Matching a wanted uniaxial stress in ScGe2SbSe5 (P3m1) by changing the strain along [1-100] under uniaxial stress

You want to know what strain along [1-100] under uniaxial stress brings the uniaxial stress of ScGe2SbSe5 (P3m1) to 1.271 GPa, give or take 0.200 GPa. I find out with LDA in SIESTA. Keep in mind that the setup allows -3, -1.5, +1.5 and +3 % and nothing else.

Starting at -3 %, I get a value of -2.552 GPa. The value so far is too low. Since more stretching needs more tensile stress, I move to +1.5 %, which gives 1.225 GPa. That is within the tolerance, and the search stops here.